Among 15 crystals of space group P3m1 that contain tin, the aim is to find a crystal with a mean nearest-neighbour distance of 2.49 Å, within 0.03 Å. Each candidate is calculated in turn, using PBE in SIESTA 5.4.2.

The table below gives the mean atomic mass of each candidate, which is available before the search begins.

| candidate | mean atomic mass (u) |
|---|---|
| Si2GeSn | 61.88 |
| SiGeSn | 73.14 |
| NiCu2AuSn4 | 107.20 |
| SrGaSnH | 69.27 |
| Mg4SiSn3As8 | 67.55 |
| MgZnSnO3 | 42.73 |
| Si2Sn | 58.29 |
| MgZn5Sn2Te8 | 100.59 |
| GaSnPbH | 99.16 |
| BaGaSnH | 81.69 |
| SiGeSn4O8 | 50.25 |
| AuPd3SnBi | 140.65 |
| CaGaSnH | 57.38 |
| V2GeSn | 73.31 |
| SiGe5Sn2 | 78.58 |

Earlier results for crystals of space group P3m1 that contain tin indicate that a higher mean atomic mass mostly goes with a larger mean nearest-neighbour distance, and the workflow uses this to choose among the candidates.

Beginning with MgZnSnO3, the workflow obtains a mean nearest-neighbour distance of 2.08 Å. This is too low, so the next candidate should have a higher mean atomic mass. The choice is SiGe5Sn2, whose mean atomic mass is 78.58 u, and it gives 2.56 Å. Following a straight line through the previous two results, the target should lie at a mean atomic mass near 73.35 u. Of the crystals not yet calculated, V2GeSn (73.31 u) is closest, giving 2.56 Å. This is too high, so the next candidate should have a lower mean atomic mass. The choice is Mg4SiSn3As8, whose mean atomic mass is 67.55 u, and it gives 2.54 Å. With the last result too high, Si2GeSn is chosen next for its lower mean atomic mass of 61.88 u. Its calculation gives 2.47 Å. This crystal is therefore the one the search was looking for, and the search ends after five runs.